Searching among sulfur-doped crystals that contain chlorine for a target maximum gap near the Fermi level

To find a crystal with a maximum gap near the Fermi level of 3.7 eV, within 0.1 eV, among 13 sulfur-doped crystals that contain chlorine, the candidates are calculated successively with PBEsol in GPAW. Earlier calculations provide the distance to the site's neighbours for every candidate, as given in the following table.

```
candidate   crystal structure                                                               defect  mean distance to neighbours (Å)
Ge4P2BrCl                   –                                     S-doped, sheet, cell of 32 atoms                             2.32
Cd2PCl                    R3m  S-doped, +2.4% biaxial strain in the (0001) plane, cell of 28 atoms                             2.56
SrClF                  P4/nmm                                            S-doped, cell of 24 atoms                             3.24
Li2BrCl                  Imma                                            S-doped, cell of 32 atoms                             2.61
CuCl              zinc blende                                            S-doped, cell of 32 atoms                             2.15
Cs3Sb2Cl9                P321                                            S-doped, cell of 28 atoms                             2.52
Rb2ICl                 P4/mmm                                            S-doped, cell of 32 atoms                             3.50
Ca2AsCl                  P3m1                                            S-doped, cell of 36 atoms                             2.74
CsICl2                   R-3m                                            S-doped, cell of 32 atoms                             2.29
Cs2BrCl                P4/mmm   S-doped, +1.2% biaxial strain in the (001) plane, cell of 32 atoms                             3.87
CsCl                rock salt                                            S-doped, cell of 32 atoms                             3.47
Cs2LiInCl4               P4mm                                            S-doped, cell of 32 atoms                             2.41
K3BaSe2Cl              P4/mmm                                            S-doped, cell of 28 atoms                             3.08
```

Among sulfur-doped crystals that contain chlorine, a larger distance to the site's neighbours has in earlier results mostly gone together with a larger maximum gap near the Fermi level. The search draws on this tendency. The search begins with S-doped Cs3Sb2Cl9, whose maximum gap near the Fermi level is calculated to be 1.6 eV. Since the value falls short of the target, the next candidate should have a larger distance to the site's neighbours. The choice falls on S-doped CsCl (3.47 Å), which gives 3.7 eV. This crystal thus satisfies the criterion, and the search ends here.